Which biaxial strain in the (110) plane gives B2PN (I-42d) a Young's modulus of 499.8 GPa, within 2.0 GPa? Calculations with PBEsol in Quantum ESPRESSO 7.5 settle this. We pick the answer from 0, +0.5, +1 and +1.5 %, because those are the only settings we can run.

Our first run uses 0 % and returns 515.4 GPa. We begin at the edge of the range and get a value that is too high. This leaves one direction open, so we continue with +1 % and obtain 496.3 GPa. The runs at 0 % and +1 % enclose the target, so we pick +0.5 % between them and obtain 506.0 GPa. The search ends without a match. The neighbouring settings +0.5 % and +1 % bracket 499.8 GPa, yet both results miss the tolerance. +1 % comes closest at 496.3 GPa, and linear interpolation between the two puts the target at about +0.82 %.